## Which of the crystals of two elements meets the minimum direct gap target

Among 11 crystals of two elements, one with a minimum direct gap of 2.20 eV, within 0.10 eV, is sought. Each candidate gets its own PBE+D3 calculation in CP2K 2026.2. Before these runs, all structures were relaxed using r2SCAN.

The mean atomic mass is already known for every candidate and is listed below.

```
candidate         mean atomic mass (u)
K3Sb (P6_3/mmc)                     60
La2O3 (P-3m1)                       65
Ge3N4 (P6_3/m)                      39
Ge3N4 (Fd-3m)                       39
GaP (wurtzite)                      50
Ge3N4 (P31c)                        39
Na3Sb (P6_3/mmc)                    48
SiO2 (P3_221)                       20
Li3Sb (P6_3/mmc)                    36
SiC (P3m1)                          20
AlSb (wurtzite)                     74
```

For crystals of two elements, earlier calculations found a smaller minimum direct gap mostly where the mean atomic mass is higher. The next candidate is picked on that basis.

A first calculation for GaP gives 1.36 eV. Since the value is too low, Ge3N4 (P6_3/m) is tried next for its lower mean atomic mass of 39 u. It gives 2.25 eV. This is the crystal sought, and the search ends.